Search among 11 crystals that contain gallium for one with a band gap of 0.95 eV, with a tolerance of 0.07 eV. The band gap of each candidate is calculated in turn, with revPBE+D3(BJ) in CP2K. Earlier calculations already give the volume per atom of every candidate, listed below.

| candidate | structure | volume per atom (Å³) |
|---|---|---|
| GaCuS2 | I-42d | 18.2 |
| Ga3AlAs4 | Amm2 | 22.6 |
| Ba3Ca3GaBiO2 | P-4m2 | 27.3 |
| GaIn2Sb2As | Cm | 30.4 |
| GaAlN2 | R3m | 10.9 |
| GaInAs2 | P-4m2 | 25.3 |
| LiGaS2 | R3m | 19.0 |
| Ga4InAs5 | I-4m2 | 23.7 |
| GaInSe2 | P-6m2 | 26.5 |
| AlGaIn2O6 | P-6m2 | 11.5 |
| GaInP2 | Cm | 22.5 |

Guiding the choice: in earlier results for crystals that contain gallium, those with a larger volume per atom mostly had a smaller band gap. A first calculation on GaInSe2 returns 0.54 eV. Below target, so the next pick is Ga4InAs5, whose volume per atom, 23.7 Å³, is smaller. Result: 0.25 eV. Ga4InAs5 moves the value away from the target, contrary to the rule of thumb. The volume per atom alone does not decide the outcome, so the search continues. With the value too low, LiGaS2 comes next for its smaller volume per atom of 19.0 Å³, and it gives 0.94 eV. This is the crystal we were looking for, so the search stops here.